## Finding the pressure that gives ZnAu (CsCl type) the wanted Drude plasma energy

The question here is at which pressure the Drude plasma energy of ZnAu (CsCl type) reaches 9.71 eV, within 0.02 eV. We answer it with PBEsol calculations in Quantum ESPRESSO. The available settings are 0, 5, 10 and 20 GPa, and no others can be run.

Starting at 0 GPa, we get 9.50 eV. With the first run at one end of the range and its value too low, the remaining choices all lie on one side. Running 10 GPa gives 9.72 eV. This falls inside the tolerance, so the search is finished. An interpolation between the runs puts exactly 9.71 eV at roughly 9.55 GPa.